# In2CdSe4 (I-42m): pressure required for a given lattice parameter c

This search determined the pressure at which the lattice parameter c of In2CdSe4 (I-42m) equalled 11.490 Å within 0.030 Å, using PET-OMat-S in UPET 0.3.1. The runs were restricted to the following settings: 0, 1.5, 3 and 4.5 GPa.

At 3 GPa, the starting point, the result was 11.643 Å. 4.5 GPa was tried next and gave 11.481 Å. It had been chosen because the value was too high and because pressure usually shortens the lattice parameters.

This was within the tolerance, and the search ended. Interpolated between the runs, 11.490 Å itself would have been obtained at about 4.42 GPa.